The target is a band gap of 0.732 eV, within 0.050 eV. The candidates are 12 crystals that contain phosphorus. One candidate at a time is calculated with PBEsol in FLEUR. The structures used here come from an earlier relaxation with PBE. The mean atomic mass of each candidate is already known. The table lists it.

| candidate | structure | mean atomic mass (u) |
|---|---|---|
| Al2In2SbAsP2 | Pmm2 | 67.78 |
| Pb4P | I4/mmm | 171.95 |
| Al2In2SbAs2P | Pm | 73.27 |
| Rb2Cd8As3P3 | P2/m | 86.74 |
| WP | rock salt | 107.41 |
| Al3GaP4 | P-43m | 34.32 |
| Al3SbAsP3 | Pmm2 | 46.32 |
| MoP | WC type | 63.46 |
| AlGa2As2P | Imm2 | 57.87 |
| K2Pb2SbP | P3m1 | 107.55 |
| AlGa5P6 | P3m1 | 46.79 |
| Al3P2N | I-4m2 | 26.15 |

Earlier results for crystals that contain phosphorus show a trend. Those with a higher mean atomic mass mostly have a smaller band gap. This guides the choice of candidate.

The search starts with Al3SbAsP3. The result is 0.000 eV. A result that is too low calls for a lower mean atomic mass. The candidate Al3P2N has 26.15 u. It yields 0.764 eV. With this result the search is complete after two runs. This crystal is the answer.